Which of 10 crystals that contain silicon has a band gap of 2.0 eV, within 0.1 eV? We calculate the band gap one candidate at a time with LDA in SIESTA 5.4.2. Before these calculations, all structures were relaxed with a different method, PBE.

The mean atomic masses of the candidates, known in advance, are:

| candidate | mean atomic mass (u) |
|---|---|
| Co4SiGe7 (C2) | 64.4 |
| CdSiO3 (C2/m) | 37.7 |
| HfNbSi2O8 (P-4m2) | 38.0 |
| PdPtSi2 (P2_1/m) | 89.4 |
| Mn2GaSi (Pmn2_1) | 51.9 |
| SiGe3N4O2 (P1) | 33.4 |
| Si5Ge (Imm2) | 35.5 |
| HfTiSi2C4 (P3m1) | 41.3 |
| HfTiSi4 (Amm2) | 56.4 |
| SiO2 (Ima2) | 20.0 |

The choice is guided by earlier results for crystals that contain silicon: where the mean atomic mass is higher, the band gap is mostly smaller.

First, PdPtSi2: the result is 0.0 eV. The value is short of the target, so we pick Co4SiGe7, whose mean atomic mass is lower at 64.4 u. The calculation gives 0.0 eV. Since the value is below the target, we turn to HfTiSi2C4, with a lower mean atomic mass of 41.3 u. It returns 0.9 eV. To raise the value, the next candidate has a lower mean atomic mass. This is SiGe3N4O2 at 33.4 u, giving 3.0 eV. A straight line through the last two results puts the target at a mean atomic mass of about 37.2 u. Of the remaining candidates, CdSiO3 comes nearest (37.7 u), and it gives 2.0 eV. With this, the crystal that was looked for is found.